The question is which of 8 crystals of space group P-1 has a density of 8.631 g/cm³, within 0.200 g/cm³. We calculate the density one candidate at a time, with PET-OMat-S+D3(BJ) in UPET 0.3.1. Each candidate's mean atomic mass is known in advance. Here they are.

```
candidate      mean atomic mass (u)
PtH12C12N2Cl4                    17
PdH12C12N2Cl4                    14
Sb2As2Te3SeS2                    92
C8NCl4                           19
ReSeS                            99
NiH12C12N2Cl4                    12
SrV2P4O14                        26
NbSeSBr2                         73
```

We are guided by earlier results for crystals of space group P-1, in which those with a higher mean atomic mass mostly show a higher density.

The first candidate is NiH12C12N2Cl4, and its density comes out as 1.841 g/cm³. That is too low, so we turn to a crystal with a higher mean atomic mass: ReSeS, whose mean atomic mass is 99 u. It gives 8.585 g/cm³. This is the crystal we were looking for, and the search ends here.